# A worked example: the strain normal to the plane of NaLi2F3 (P2/m) as a function of the biaxial strain in the (010) plane

In this example, the question is at which biaxial strain in the (010) plane the strain normal to the plane of NaLi2F3 (P2/m) reaches -0.3 %, within 0.1 %. To answer it, we run calculations with PBEsol in Quantum ESPRESSO. Keep in mind that runs can only be done at the following settings: -1, -0.5, +0.5 and +1 %.

As a first run, we take -1 %. This gives 0.7 %. So far the value is too high. Since a crystal that is stretched in a plane usually gets thinner across it, the next setting should lie on the side this points to, so we try +0.5 %. It gives -0.3 %. Since this lies within the tolerance, no further runs are needed.